# AuSn8Sb (C222): density against biaxial strain in the (001) plane

Target: a density of 7.842 g/cm³ for AuSn8Sb (C222), within 0.006 g/cm³. The biaxial strain in the (001) plane is varied in PET-OMAD-S runs with UPET. Settings are limited to 0, +0.75, +1.5 and +2.25 %.

The first run, at +0.75 %, gives 7.880 g/cm³. The value so far is too high. Since stretching a crystal usually lowers its density, the next run uses +2.25 %, which gives 7.809 g/cm³.

A straight line through the two latest runs hits the target at about +1.55 %. At +1.5 %, the nearest available setting, the result is 7.845 g/cm³. The target, 7.842 g/cm³, is reached within tolerance, so the search ends here after three runs.